**Adjusting pressure to reach a chosen density in TiB2 (P6/mmm)**

The question was at which pressure the density of TiB2 (P6/mmm) came to 4.591 g/cm³, within 0.006 g/cm³. This was answered by PBEsol calculations in VASP 6.6.1. We could run the calculations at 0, 2.5, 5 and 7.5 GPa, and at no other settings.

The first run, at 5 GPa, gave 4.674 g/cm³. The value so far was too high. Since pressure raises the density, the next run used 2.5 GPa, on the side this pointed to, and gave 4.632 g/cm³.

The last two results, joined by a straight line, put the target near 0.1 GPa. The next run was at 0 GPa, the closest available, and gave 4.588 g/cm³. With 4.588 g/cm³ at 0 GPa, the target was met. Search complete after three runs.